# Finding the pressure that gives TiSnPb2O6 (P4/mmm) the right lattice parameter c

The question is which pressure gives TiSnPb2O6 (P4/mmm) a lattice parameter c of 7.999 Å, within a tolerance of 0.008 Å. Each step is a calculation with PBE, carried out in VASP. Runs are available at 0, 3, 6 and 9 GPa and at no other settings.

At 0 GPa, the opening run comes out at 8.061 Å.

It is known that pressure usually shortens the lattice parameters. Since the value found so far is too high, the search shifts accordingly to 3 GPa, where the result is 8.014 Å.

That moved in the right direction without quite getting there, and a run further on at 6 GPa gives 7.972 Å.

The search closes without a match. The target of 7.999 Å lies between the results for 3 GPa and 6 GPa, two adjacent settings, but both miss by more than the tolerance allows. Of the pair, 3 GPa comes nearest with 8.014 Å. Interpolating linearly between them puts the target at about 4.1 GPa.